## Exercise: the biaxial strain in the (0001) plane that gives AlIn2N3 (P3m1) a chosen volume per atom

Find the biaxial strain in the (0001) plane at which AlIn2N3 (P3m1) has a volume per atom of 14.01 Å³, within 0.04 Å³. The runs use PBE in VASP. We may compute the crystal at -2, -1, 0, +1 and +2 % and at no other setting.

A first run at -2 % yields 13.81 Å³.

With the value too low and given that stretching a crystal usually gives it more volume, the search moves to -1 %. Result: 14.01 Å³. This is within the tolerance, and the search stops here, after two runs.